The goal is the biaxial strain in the (001) plane that brings the in-plane stress of MnZnCdS3 (Imm2) to -0.377 GPa, within 0.080 GPa. We calculate with PBEsol in SIESTA 5.4.2. The data set contains runs at -1.5, -0.75, +0.75 and +1.5 % only.

The search begins at +1.5 %, which gives 0.804 GPa. The current value is too high, and more stretching needs more tensile stress. The search therefore continues with -0.75 %, where it finds -0.409 GPa. That matches the target of -0.377 GPa within the tolerance, and the search ends after two runs. Between the runs, interpolation reaches exactly -0.377 GPa at roughly -0.691 %.